Which of the sheets that contain sulfur has the wanted electron affinity

We look for a crystal among 11 sheets that contain sulfur with an electron affinity of 4.172 eV. A result within 0.060 eV counts. Each candidate is calculated on its own with HSE06 in VASP. The crystal structures were relaxed with PBE before these calculations.

Below is the band gap of each candidate. These numbers are from earlier calculations.

| candidate | band gap (eV) |
|---|---|
| Ge6Sn2Se5S3 | 1.535 |
| GaIn3Te2SeS | 2.029 |
| TiSeS | 1.136 |
| Hf3Se5S | 1.429 |
| MnBi2S4 | 1.808 |
| BiSbSeS2 | 1.172 |
| PtSn2S6 | 2.421 |
| As2S3 | 3.258 |
| NbCoS4 | 1.198 |
| Hf4Se5S3 | 1.432 |
| ZrHf3S8 | 2.064 |

For sheets that contain sulfur, earlier results show that the band gap and the electron affinity mostly move in opposite ways. So a larger band gap points to a smaller electron affinity. I chose candidates with this in mind. First we calculate BiSbSeS2. It gives 5.008 eV. That value is too high. We move to a larger band gap and take GaIn3Te2SeS, whose band gap is 2.029 eV. The result is 4.144 eV. This result is within the tolerance, so the search is over. This is the crystal we wanted.